Goal: find which of 14 crystals of space group C2/m has a formation energy of -2.0051 eV/atom, within 0.0900 eV/atom. Candidates are calculated one at a time with SevenNet-0 in SevenNet 0.13.0. Earlier calculations give the following mean nearest-neighbour distance for the candidates:

| candidate | mean nearest-neighbour distance (Å) |
|---|---|
| Li5TaO5 | 1.996 |
| CoCuAu2 | 2.676 |
| Cr2WB3 | 2.002 |
| Sc3Ga2N5 | 2.140 |
| Ti2CuMo9 | 2.689 |
| HfZn3AlGa2 | 2.795 |
| Ba2LaNbO6 | 2.213 |
| GeSnO4 | 1.799 |
| Mg5Cd2O7 | 2.108 |
| SnSiO4 | 1.704 |
| ZrRuPb2O6 | 2.138 |
| Al2InN3 | 2.082 |
| W2MoSi6 | 2.612 |
| La2GaAg3O6 | 2.137 |

Earlier results for crystals of space group C2/m show that those with a larger mean nearest-neighbour distance mostly have a higher formation energy. This guides the choice. The first calculation, for Ti2CuMo9, gives -0.1029 eV/atom. Above target. The next candidate, Cr2WB3, has a smaller mean nearest-neighbour distance of 2.002 Å and gives -0.5525 eV/atom. The result is above the target, so the next candidate has a smaller mean nearest-neighbour distance. GeSnO4, at 1.799 Å, gives -1.4607 eV/atom. Since the value is too high, we pick SnSiO4, whose mean nearest-neighbour distance is smaller at 1.704 Å. The result is -2.0542 eV/atom. This crystal fits the target within tolerance, so the search stops here.